### Finding the pressure that gives Al4GaIn3O12 (R3) a chosen mean nearest-neighbour distance

The task is to find the pressure at which the mean nearest-neighbour distance of Al4GaIn3O12 (R3) reaches 1.908 Å, within 0.003 Å. Calculations with MACE-MPA-0 in MACE answer it. The search is limited to 0, 5, 10 and 20 GPa. Runs cannot be made at any other setting.

The first run is at 0 GPa. It gives 1.935 Å. So far the result is too high. Since pressure usually brings the atoms closer together, the search moves to 5 GPa. That run gives 1.921 Å. The last two runs define a straight line. It meets the target near 9.6 GPa. The run is made at 10 GPa, the nearest setting, and gives 1.908 Å. This lies within the tolerance. The search took three runs.